Here is how I looked for the thickness of a film with (10-10) faces that brings the work function of PdTe2 (CdI2 type) to 4.723 eV, within 0.004 eV. All runs used WC in SIESTA 5.4.2. For the geometries, I used structures relaxed with PBE. Runs are possible at 7.1, 10.6, 14.2 and 17.7 Å and at no setting in between.

Starting at 14.2 Å, the calculation gave 4.765 eV. Since the value was too high and a single run gives no direction, I tried 17.7 Å next and got 4.721 eV. That was close enough, so the search ended after two runs.